Goal of this workflow: an in-plane stress of 3.52 GPa (within 0.80 GPa) for ZrTiV2N4 (P2/m), reached by adjusting the biaxial strain in the (001) plane. Each run is a MACE-MPA-0 calculation in MACE. The set of settings that can be run is fixed to -2.4, -1.2, +1.2 and +2.4 %.

At +2.4 %, the first calculation comes out at 7.72 GPa. The result so far is too high. Since more stretching needs more tensile stress, the next run moves to +1.2 %, which gives 3.98 GPa. This meets the target within the tolerance. The search took two runs in total.